### The isotopically pure lattice thermal conductivity at 300 K across crystals of space group I-4m2 and the search for a match

Among 11 crystals of space group I-4m2, we look for one with an isotopically pure lattice thermal conductivity at 300 K of 101.8 W/(m K), within 4.0 W/(m K), calculating the isotopically pure lattice thermal conductivity at 300 K with PET-MAD-S 1.6 in UPET for one candidate at a time.

Each candidate's transverse speed of sound is already available from earlier calculations, and we list these values here.

```
candidate   transverse speed of sound (km/s)
Ga2InAsP2                               2.87
AlB2N3                                  8.17
MgZn4S5                                 2.89
MgZn4Te5                                2.03
Cd2HgSeS2                               1.53
Al3AsP2                                 3.99
GaB2P3                                  5.40
AlGa2As3                                2.91
Al2GaAs3                                3.08
Al2GaSb2As                              2.67
MgHg4S5                                 1.45
```

Earlier work on crystals of space group I-4m2 shows that their transverse speed of sound and isotopically pure lattice thermal conductivity at 300 K mostly rise together: a higher transverse speed of sound tends to mean a higher isotopically pure lattice thermal conductivity at 300 K. This informs our choice.

For Cd2HgSeS2, the first candidate, we obtain 1.2 W/(m K).

Since the value is too low, the next candidate should have a higher transverse speed of sound. We chose GaB2P3, with 5.40 km/s, and found 99.8 W/(m K).

This is within the tolerance of the target value, so this crystal is the one we were looking for, found after two runs.